### Longitudinal speed of sound of In5Sb2P3 (Cm) as a function of share of In replaced by Al

The aim is to find the share of In replaced by Al at which In5Sb2P3 (Cm) has a longitudinal speed of sound of 4.9 km/s to within 0.1 km/s. Each run is a PET-MAD-S 1.6 calculation in UPET 0.3.1. No settings other than 40, 60, 80 and 100 % can be run.

The search begins at 80 %, with a result of 5.4 km/s. This is too high, and one run does not show which way to go. A second run at 100 % gives 5.9 km/s. A straight line through the last two results puts the target near 60 %. We run the nearest available setting, 60 %, and get 5.0 km/s. This meets the target within the tolerance, which ends the search.

Below is a list of all runs, from first to last.

```
share replaced (%),longitudinal speed of sound (km/s)
80,5.4
100,5.9
60,5.0
```